Which of 12 crystals that contain silicon has a band gap of 3.2 eV, give or take 0.2 eV? To answer this, we calculate the band gap of one candidate after another, using HSE06@PBE in GPAW. The crystal structures used here had been relaxed beforehand with PBEsol.

Below you find the mean atomic mass of each candidate, taken as known before the search starts.

| candidate | structure | mean atomic mass (u) |
|---|---|---|
| ZrSiO4 | P-3m1 | 31 |
| SiGe5C6 | P31m | 39 |
| HfSi2C3 | P3m1 | 45 |
| Si3GeO8 | Immm | 24 |
| MgSiP2 | I-42d | 29 |
| CaSi2 | Pnma | 32 |
| SiGeSn2O8 | Immm | 39 |
| Si5Ge6Sn | C2 | 58 |
| Si2GeN4 | Imma | 26 |
| CaZnSi2O6 | C2/c | 26 |
| SiPbO4 | Pmn2_1 | 50 |
| HfSi2GeO8 | Cmm2 | 36 |

We can guide the search with a trend seen in earlier results for crystals that contain silicon: where the mean atomic mass is higher, the band gap is mostly smaller.

1. The calculation for CaSi2, our first candidate, yields 0.5 eV.
2. That falls short of the target, so we move to Si3GeO8, which has a lower mean atomic mass of 24 u. The calculation gives 5.9 eV.
3. A straight line through the last two results puts the target at a mean atomic mass of about 28 u. Nearest remaining: MgSiP2 (29 u), which gives 1.9 eV.
4. The result lies below the target. Following the rule of thumb, we pick a crystal whose mean atomic mass is lower, namely Si2GeN4 (26 u), and obtain 3.2 eV.

This matches the target of 3.2 eV, so the search stops after four runs.